We search 12 crystals of space group R3m that contain silver for a Fermi velocity of 5.0 ×10⁵ m/s, within 0.3 ×10⁵ m/s. Each candidate is calculated in turn with PBE in VASP. For each candidate, the mean nearest-neighbour distance from earlier calculations is shown in the table.

```
candidate  mean nearest-neighbour distance (Å)
NiAgAsBr                                 2.529
AlAgSeO                                  2.331
FeAgSeO                                  2.338
Ag2HN                                    1.660
NiCu2Ag                                  2.558
In2Ag                                    2.962
Li2Ag                                    2.790
HfAgS2                                   2.623
FeAgTeO                                  2.453
AlAgAu                                   2.684
ZrAgS2                                   2.643
FeAgSO                                   2.246
```

The choice is guided by earlier results for crystals of space group R3m that contain silver. In these, the Fermi velocity is mostly higher where the mean nearest-neighbour distance is larger.

The first candidate is Ag2HN. Its Fermi velocity comes out at 2.1 ×10⁵ m/s. The value is below the target, so we pick a larger mean nearest-neighbour distance. FeAgSO has 2.246 Å and gives 2.5 ×10⁵ m/s. Too low. Next is NiCu2Ag, whose mean nearest-neighbour distance is larger at 2.558 Å. The result is 5.2 ×10⁵ m/s. This crystal is the one that was looked for.